### A search of crystals that contain vanadium for a given mean nearest-neighbour distance

Among 14 crystals that contain vanadium, which has a mean nearest-neighbour distance of 2.6254 Å, within 0.0300 Å? We calculate the mean nearest-neighbour distance for one candidate after another with r2SCAN in the unnamed code. Known values of the mean atomic mass for the candidates are as follows.

```
candidate,structure,mean atomic mass (u)
TaNbVWO8,Imm2,53
LiVMnO4,Cmcm,25
K3VO4,I-42m,29
HfTi2VO8,Pmm2,38
Nb2VSn,Ama2,89
ZrV2CN2,P3m1,39
Zr2VCN2,P3m1,46
ZrV3N4,I4/mmm,38
Ta3VSi4,Pmmm,88
Ta3VC4,Pm-3m,80
V2AlN,P6_3/mmc,36
SrVO3,cubic perovskite,37
TaVSi2As2,P4mm,73
Zr3V2Ru3Si,P-6,79
```

In earlier results for crystals that contain vanadium, crystals with a higher mean atomic mass mostly have a larger mean nearest-neighbour distance. This rule, which applies to crystals that contain vanadium, directs the search.

1. The first candidate is Zr2VCN2. Its mean nearest-neighbour distance comes out as 2.1979 Å.
2. The result is below target, so a higher mean atomic mass is called for. Ta3VC4 has 80 u and comes out at 2.2023 Å.
3. The result falls short of the target. We therefore choose Nb2VSn, whose mean atomic mass is higher (89 u), and obtain 2.6412 Å.

The result meets the target of 2.6254 Å, so this is the crystal that was looked for.